# Which of the crystals that contain manganese has the mean nearest-neighbour distance we want?

The question is which of 12 crystals that contain manganese has a mean nearest-neighbour distance of 2.8031 Å, to within 0.0400 Å. To answer it, we calculate the mean nearest-neighbour distance candidate by candidate, using r2SCAN in VASP. We already have the mean atomic mass for all candidates, as listed here:

| candidate | mean atomic mass (u) |
|---|---|
| NaMnO2 (C2/m) | 27 |
| Li7Mn4RhO12 (C2) | 23 |
| MnNi2O4 (spinel) | 34 |
| KMnCO3F (P-6m2) | 25 |
| MnCo2 (CdI2 type) | 58 |
| CaMnO3 (Pnma) | 29 |
| MnIn2 (P4/mmm) | 95 |
| MnFe2Co (P4mm) | 56 |
| Cs2MnSe2 (Ibam) | 96 |
| MnZnS2 (P3m1) | 46 |
| MnPbTeS (R3m) | 105 |
| Mn3PtO (P-4m2) | 75 |

Earlier results tell us something useful about crystals that contain manganese: when the mean atomic mass is higher, the mean nearest-neighbour distance is mostly larger as well. This guides which candidate we pick.

We begin with MnZnS2, and the result is 2.3614 Å. Too low. So we look for a higher mean atomic mass and choose Mn3PtO, at 75 u. Its result is 2.1855 Å. Mn3PtO moved us away from the target, which the rule of thumb did not predict. This shows that the mean atomic mass is only part of the story. We continue the search. We are below the target, which points to a higher mean atomic mass. The next candidate is MnPbTeS, with a mean atomic mass of 105 u, and it gives 2.8303 Å. That is the crystal we wanted. The search ends here.